At what pressure does the band gap of CdS (zinc blende) come to 1.173 eV, within 0.010 eV? Calculations with PBE in VASP provide the answer. Only a fixed set of settings could be run, namely 0, 2, 4 and 8 GPa.

I began at 0 GPa, which gave 1.037 eV. Since the first result, taken at the outermost setting, was too low, only one direction was left to explore. The next run used 2 GPa and returned 1.113 eV. A linear estimate from the last two results puts the target near 3.6 GPa. I used the closest available setting, 4 GPa, which gave 1.178 eV. The result meets the target of 1.173 eV within the tolerance, which ended the search after three runs.